We have been determining, by calculation with GFN1-xTB in tblite 0.8.0, which biaxial strain in the (001) plane gives InP (zinc blende) a minimum optical phonon frequency of 332 cm⁻¹ to within 3 cm⁻¹. Our runs are restricted to -3, -1.5, +1.5 and +3 %, which means any answer must come from among these points.

At -3 %, the first calculation returned 343 cm⁻¹.

Since the first result was too high and had come from a setting at the edge of the range, every remaining candidate lay on a single side of it. The search moved to -1.5 %, and this run gave 338 cm⁻¹.

A linear estimate from the latest two points places the target at roughly +0.3 %, and the run at the nearest setting, +1.5 %, returned 325 cm⁻¹.

With the neighbouring settings -1.5 % and +1.5 % bracketing the target of 332 cm⁻¹ but neither result within the tolerance, the search concluded without success. Of the two, -1.5 % came nearest, at 338 cm⁻¹. Linear interpolation between them gives an estimate of about -0.1 %.